Among 12 films that contain antimony, we look for one with an electron affinity of 4.141 eV, within 0.030 eV. The electron affinity is calculated with PBEsol in PySCF for one candidate after another. The atomic positions and cell shapes come from an earlier relaxation with PBE. Earlier calculations give the following values of band gap for the candidates.

| candidate | crystal structure | film | band gap (eV) |
|---|---|---|---|
| In3SbAsP(100) | – | 9 Å, As at the surface | 0.5 |
| InSb(110) | zinc blende | 7.0 Å | 0.2 |
| AlIn4Sb3As2(11-20) | R3m | 4.5 Å | 1.2 |
| Al5SbAs3P(010) | Imm2 | 4.1 Å | 1.3 |
| AlBSbAs(11-20) | R3m | 3.9 Å | 1.3 |
| InAlSb2(11-20) | R3m | 4.5 Å | 1.2 |
| AlInSbAs(11-20) | R3m | 6.6 Å | 0.3 |
| KSbSe2(001) | P2/c | 6.3 Å | 1.0 |
| Al5Sb2As3(110) | – | 10 Å, Sb at the surface | 0.2 |
| Al2SbAs(11-20) | R3m | 12.7 Å | 0.7 |
| In6BiSb2AsP2(100) | – | 9 Å, Bi at the surface | 0.2 |
| AlGa2SbP2(100) | I-4m2 | 4.1 Å | 0.9 |

We let earlier results for films that contain antimony guide the choice. In those, a larger band gap mostly came with a smaller electron affinity.

The first candidate is AlIn4Sb3As2(11-20), and its electron affinity comes out as 3.803 eV. This is too low, so we turn to a crystal with a smaller band gap: Al2SbAs(11-20), whose band gap is 0.7 eV. It gives 4.202 eV. A straight line through the last two results puts the target at a band gap of about 0.8 eV. Among the crystals left, AlGa2SbP2(100) comes nearest, with 0.9 eV, and it gives 3.947 eV. With three runs completed, the search has found nothing, and it is worth seeing why it stops. The rule guiding the search, applied to the results so far, calls for a band gap between 0.7 eV and 0.9 eV when aiming at 4.141 eV. No untried candidate falls between those values. The closest we came was 4.202 eV, for Al2SbAs(11-20).